Using PBE in VASP 6.6.1, I calculate the band gap of 8 crystals that contain aluminium one by one until one comes to 1.141 eV, within 0.100 eV. The table below lists the formation energy of each candidate, taken from earlier calculations.

| candidate | structure | formation energy (eV/atom) |
|---|---|---|
| ScAlO3 | R32 | -3.20 |
| La2Al3BiO9 | Cmmm | -2.88 |
| AlAg | R-3m | -0.05 |
| ScAl2GaS6 | R3 | -1.07 |
| AlGaInSb3 | P3m1 | -0.12 |
| Al3InAs2P2 | Fmm2 | -0.47 |
| AlCuC2O6 | R-3 | -1.56 |
| AlGa2InSb4 | Pmm2 | -0.14 |

To pick candidates, I rely on what earlier results show for crystals that contain aluminium: those with a higher formation energy mostly have a smaller band gap.

The first candidate is AlGa2InSb4, and its band gap comes out as 0.000 eV. This is too low, so I take a crystal with a lower formation energy next: ScAl2GaS6, whose formation energy is -1.07 eV/atom. It gives 1.702 eV. By a straight line through the two latest results, the target should lie at a formation energy near -0.76 eV/atom. The remaining crystal closest to this is Al3InAs2P2 (-0.47 eV/atom). Its result is 1.322 eV. After three runs, I have not found the crystal I am looking for. The results so far and the rule that guided the search put its formation energy between -0.47 eV/atom and -0.14 eV/atom, but none of the candidates I have not yet tried falls in that range. The closest result was for Al3InAs2P2, at 1.322 eV.